Our target is a volume per atom of 18.96 Å³ for W2GeSnO10 (Pm), with a tolerance of 0.06 Å³. The setting we vary is the biaxial strain in the (010) plane, and each run uses PET-OMat-S in UPET 0.3.1. The available settings are -0.8, 0, +0.8 and +1.6 %. Calculations at any other setting cannot be requested.

The first run, at 0 %, gives 18.69 Å³. The current value is too low. Since stretching a crystal usually gives it more volume, the next setting has to lie on the side that corrects this, which is +1.6 %. It gives 19.12 Å³. From a straight line through the last two points, the target should lie near +1.00 %. The nearest setting we can use is +0.8 %, and it gives 18.82 Å³. The workflow stops here and reports that no setting reaches the target. The target of 18.96 Å³ lies between the results of the adjacent settings +0.8 % and +1.6 %, and neither is within the tolerance. Of the two, +0.8 % is closer, giving 18.82 Å³. A linear estimate between them suggests about +1.17 %.